Which strain along [110] under uniaxial stress brings the density of MgS (rock salt) to 2.63 g/cm³ within 0.01 g/cm³? r2SCAN runs in VASP decide it. The settings are limited to -3, -1.5, 0, +1.5 and +3 %.

At 0 % the result is 2.67 g/cm³.

Because stretching a crystal usually lowers its density and the current value is too high, +1.5 % is tried next. It gives 2.65 g/cm³.

By a linear estimate the target lies at about +3.0 %. Next run at +3 %, the nearest setting: 2.63 g/cm³.

This is within tolerance, and the search ends after three runs.